Crystals with the fluorite structure: locating a crystal with a chosen mean nearest-neighbour distance

We look among 13 crystals with the fluorite structure for one with a mean nearest-neighbour distance of 2.3553 Å, within 0.0300 Å. The mean nearest-neighbour distance is calculated for one candidate at a time, with SevenNet-0 in SevenNet 0.13.0.

We already know the mean atomic mass of all candidates. The table shows it.

| candidate | mean atomic mass (u) |
|---|---|
| TiO2 | 26.6 |
| CdF2 | 50.1 |
| NiMo2 | 83.5 |
| PbF2 | 81.7 |
| TiH2 | 16.6 |
| TiF2 | 28.6 |
| SbO2 | 51.3 |
| CuIr2 | 149.3 |
| BaF2 | 58.4 |
| CoMo2 | 83.6 |
| ZrO2 | 41.1 |
| CrH2 | 18.0 |
| EuF2 | 63.3 |

Earlier results for crystals with the fluorite structure show that a higher mean atomic mass mostly goes with a larger mean nearest-neighbour distance. This guides the choice.

The first candidate is PbF2. Its mean nearest-neighbour distance comes out at 2.5986 Å.

This is too high, so a crystal with a lower mean atomic mass is next: CdF2, with 50.1 u. It gives 2.3743 Å.

The result is close enough to 2.3553 Å, so this is the crystal looked for.